The question is which of 8 crystals of space group Pm-3m that contain chlorine has a density of 6.582 g/cm³, within 0.090 g/cm³. The density is calculated for one candidate at a time with PBEsol in VASP. Already known for each candidate is the mean atomic mass, as listed here:

| candidate | mean atomic mass (u) |
|---|---|
| KAg3Cl4 | 63 |
| Na4ICl3 | 41 |
| LiAg3Cl4 | 59 |
| Li3AgCl4 | 34 |
| NaAg3Cl4 | 61 |
| Ag4Br3Cl | 88 |
| Ca3NCl3 | 34 |
| RbAg3Cl4 | 69 |

Previous results on crystals of space group Pm-3m that contain chlorine were used as a guide. For these, a higher mean atomic mass has mostly been accompanied by a higher density.

The search begins with Ca3NCl3. Its density comes out as 2.640 g/cm³. The value is too low. A candidate with a higher mean atomic mass, RbAg3Cl4 at 69 u, was calculated next and yields 4.876 g/cm³. To bring the result up, Ag4Br3Cl was tried, having a higher mean atomic mass of 88 u. It gives 6.607 g/cm³. The result lies within tolerance, so this is the crystal being searched for.